### Re2WSnTe8 (Pm) and its lattice parameter c: a scan of pressure

At which pressure does the lattice parameter c of Re2WSnTe8 (Pm) come to 13.64 Å, within 0.04 Å? Calculations with PBE+D3(BJ), run in VASP, are used to find out. Results can only be obtained for 0, 2, 4, 6 and 8 GPa.

The first run, at 0 GPa, gives 13.97 Å. At this stage the result is too high. It is known that pressure usually shortens the lattice parameters, so the search moved to 2 GPa, which gave 13.63 Å. That is close enough to the target of 13.64 Å, and the search stops after two runs.